My target is a density of states near the Fermi level of 0.56 states/eV per atom for Hf2P (P-62m), with a tolerance of 0.02 states/eV per atom. I vary the biaxial strain in the (0001) plane and calculate each setting with LDA in Quantum ESPRESSO. Before these calculations, the structures had been relaxed with r2SCAN. I can only run calculations at the following settings: -1.5, 0, +1.5 and +3 %.

I started at 0 %, which gives 0.67 states/eV per atom. The value is too high so far. With only one point the direction is unknown, so next I calculated at +1.5 % and got 0.83 states/eV per atom. The linear estimate from the last two runs is about -1.0 %. At -1.5 %, the nearest setting I can use, the result is 0.56 states/eV per atom. That is close enough to the target of 0.56 states/eV per atom, and the search ends here.